We want the strain along [0001] under uniaxial stress at which the minimum direct gap of MnGeO3 (R-3) comes to 1.18 eV, give or take 0.01 eV. Calculations with PBE in CP2K should tell us. We did not relax the structures in this step. That had already been done with PBEsol. We can run the calculations at -2, -1, 0, +1 and +2 % and at no other settings.

Our first run is at 0 %. It comes out at 1.22 eV. Since the result is too high and a single run gives no direction, we add a run at +2 %, which gives 1.29 eV. A straight line through the last two runs reaches the target at about −1.1 %. The nearest available setting is −1 %, which gives 1.18 eV. That is inside the tolerance, so the search stops here after three runs.